The task: find the pressure at which the lattice parameter a of HfPbO3 (cubic perovskite) comes to 4.01 Å, within 0.01 Å. The runs use PBEsol in VASP 6.6.1. Each run must use one of the listed settings. These are 0, 4, 8 and 16 GPa.

First try: 0 GPa. This gives 4.11 Å. Our value is too high. Because pressure usually shortens the lattice parameters, the search moves toward 4 GPa. That run gives 4.08 Å. Draw a straight line through the last two results. It hits the target at about 13.3 GPa. We run the nearest setting, 16 GPa, and get 4.01 Å. The result matches 4.01 Å within the tolerance. We stop here.